### Sn (diamond): setting the mean nearest-neighbour distance by varying the biaxial strain in the (111) plane

The question is at which biaxial strain in the (111) plane the mean nearest-neighbour distance of Sn (diamond) reaches 2.8790 Å, within 0.0010 Å. This is answered by calculations with PBE in GPAW 26.7.0. The available settings are limited to -1.2, 0, +1.2 and +2.4 %.

The initial run was done at +2.4 % and yields 2.8839 Å. The value so far is too high. Since stretching a crystal usually moves its atoms apart, the next run uses 0 %, which gives 2.8733 Å. The linear estimate based on the last two points is about +1.3 %. Since +1.2 % is the nearest setting that can be used, it was run next and yields 2.8790 Å. The result is close enough to the target of 2.8790 Å, and three runs were needed in total.

A summary of all runs, in the order of execution, is given here.

```
strain (%)	mean nearest-neighbour distance (Å)
2.4	2.8839
0	2.8733
1.2	2.8790
```